### Search over pressure for a chosen density of SrSnPb2 (P4/mmm)

This entry records a search over pressure for SrSnPb2 (P4/mmm). The target is a density of 8.76 g/cm³, within 0.02 g/cm³, and each run is a PBE+D3(BJ) calculation in CP2K 2026.2. The available runs cover 0, 0.5, 1 and 1.5 GPa and nothing in between.

The run at 0 GPa comes out at 8.44 g/cm³. With the value too low, I used what is known from physics: pressure raises the density. That pointed me to 0.5 GPa, and the run gave 8.55 g/cm³.

A linear estimate gives about 1.45 GPa. The nearest available setting is 1.5 GPa, and there the value is 8.75 g/cm³. That is within the tolerance, so I ended the search here after three runs.